Which of 12 point defects in crystals that contain gallium has a change in volume per atom of 1.5 % within 0.1 %? To answer this, candidates were calculated one after another using GFN1-xTB as implemented in tblite 0.8.0.

Each candidate's distance to the site's neighbours is already known from earlier calculations, and the values are tabulated as follows.

```
candidate    crystal structure                      defect  mean distance to neighbours (Å)
AlGaIn4P6                 P3m1  As-doped, cell of 36 atoms                             2.51
Ga2InAsP2                I-4m2   S-doped, cell of 30 atoms                             2.49
AlGa4As2P3                Imm2                    12.5% Ge                             2.52
Al4Ga4As5P3                 Pm   S-doped, cell of 32 atoms                             2.46
Ga4As3P                   P3m1  Al-doped, cell of 32 atoms                             2.42
Al2GaAsP2                I-4m2                      25% Pb                             2.78
Al2GaIn2P5                  Cm  Mg-doped, cell of 30 atoms                             2.50
AlGa4As5                   R3m  Ge-doped, cell of 30 atoms                             2.58
GaInAsP                   P3m1                      25% Si                             2.54
Al3Ga4SbAs6              I-4m2                     8.33% C                             2.10
Al2Ga6As7P                P3m1  Sn-doped, cell of 48 atoms                             2.69
GaAs               zinc blende                    6.25% Sb                             2.74
```

Earlier results for point defects in crystals that contain gallium show that those with a larger distance to the site's neighbours mostly have a larger change in volume per atom, and this trend was used to guide the choice of candidates.

Starting with GaInAsP with 25% Si, the calculated change in volume per atom is 1.2 %. Since the result is too low, a candidate with a larger distance to the site's neighbours was selected, namely Ge-doped AlGa4As5 (2.58 Å), which gives 0.8 %. For Ge-doped AlGa4As5, the value departs from the target instead of approaching it. The distance to the site's neighbours alone therefore does not account for the trend. As the result falls short of the target, we turned to GaAs with 6.25% Sb, whose distance to the site's neighbours is larger (2.74 Å). The calculated value is 1.6 %. This crystal meets the requirement, and no further candidates were examined.